This entry tracks the search for the biaxial strain in the (001) plane that brings the density of SiO2 (rutile) to 4.131 g/cm³, within 0.010 g/cm³, using revPBE+D3(BJ) calculations in CP2K. Keep in mind that results exist only at -2, -1, 0, +1 and +2 %.

A first calculation at 0 % comes out at 4.254 g/cm³.

So far the result is too high. We know that stretching a crystal usually lowers its density, so the search moves to +2 %. That run gives 4.127 g/cm³.

It is within the tolerance, so the search is done after two runs.